Using PBEsol in VASP, we will search for the biaxial strain in the (010) plane at which the density of LuVHg (I4mm) comes to 12.21 g/cm³, allowing a deviation of 0.03 g/cm³. Before you choose, check which settings are available. The calculations exist only for -3, -2, -1 and 0 %.

At 0 %, the first run comes out at 11.66 g/cm³. So far the value is too low. Since stretching a crystal usually lowers its density, the next setting should lie on the side this points to, so we try −1 %. It gives 11.84 g/cm³. A straight line through the last two runs reaches the target at about −3.1 %. The nearest available setting is −3 %, which gives 12.21 g/cm³. This result is close enough to the target of 12.21 g/cm³, and the search stops here after three runs.

All of the runs discussed so far are collected in the following table, from first to last.

```
strain (%)  density (g/cm³)
0                     11.66
−1                    11.84
−3                    12.21
```